### The band gap of PbSb2Te4 (R-3m) as a function of biaxial strain in the (0001) plane

The question addressed here is at which biaxial strain in the (0001) plane the band gap of PbSb2Te4 (R-3m) equals 0.201 eV to within 0.010 eV. Calculations with r2SCAN+rVV10 in VASP are used to answer it. The available runs are restricted to the settings 0, +1.5, +3 and +4.5 %.

A first calculation at 0 % gives 0.478 eV. Because the initial run was made at the extreme setting and its value was too high, the search could continue in one direction only. At +1.5 % the value is 0.378 eV.

A linear estimate from the last two runs places the target near +4.2 %. The closest setting available, +4.5 %, yields 0.200 eV. The result agrees with the target of 0.201 eV within the tolerance, so no further run is needed.